We sought the strain along [0001] under uniaxial stress at which the transverse strain of Ni6Si2B (P-62m) reaches -0.60 %, within 0.06 %, using PBEsol calculations in VASP 6.6.1. Calculations are available only at -1.6, -0.8, +0.8 and +1.6 %.

The first run, at -0.8 %, gave 0.31 %. So far the result is too high. It is known that a crystal that is stretched in one direction usually shrinks across it. The search therefore moves to +0.8 %. There the value is -0.31 %. Drawing a straight line through the last two results gives about +1.55 % for the target. The closest setting available, +1.6 %, gave -0.62 %. This lies within the tolerance of the target value. No further runs are needed.